**Search over biaxial strain in the (010) plane for a target volume per atom of W3MoSe8 (Imm2)**

Task: find the biaxial strain in the (010) plane at which W3MoSe8 (Imm2) has a volume per atom of 20.1 Å³ ± 0.1 Å³, using PET-MAD-S 1.6+D3(BJ) in UPET 0.3.1. Calculations are limited to the settings -2, -1, 0, +1 and +2 %.

At 0 %, the first result is 20.8 Å³.

The current result is too high. Because stretching a crystal usually gives it more volume, the step goes to -2 %. It gives 20.1 Å³.

The result is close enough to 20.1 Å³, and the search ends here.